# Matching a set minimum direct gap for WMoTe3S (P3m1) by varying the strain along [1-100] under uniaxial stress

At which strain along [1-100] under uniaxial stress does the minimum direct gap of WMoTe3S (P3m1) come to 0.53 eV, within 0.01 eV? Calculations with vdW-DF, run in SIESTA 5.4.2, are used to find out. These calculations start from structures that had already been relaxed with rVV10. Results can only be obtained for -2, -1, 0, +1 and +2 %.

Starting at -1 %, the result is 0.63 eV.

This is too high, and a single run does not show which way to move, so a second run is made at +1 %. It gives 0.56 eV.

The last two runs, joined by a straight line, reach the target at approximately +1.9 %. The next run is therefore at +2 %, which gives 0.53 eV.

That is close enough to the target of 0.53 eV, and the search stops after three runs.

For reference, the runs are summarised here in the sequence in which they were made.

```
strain (%)  minimum direct gap (eV)
-1                             0.63
1                              0.56
2                              0.53
```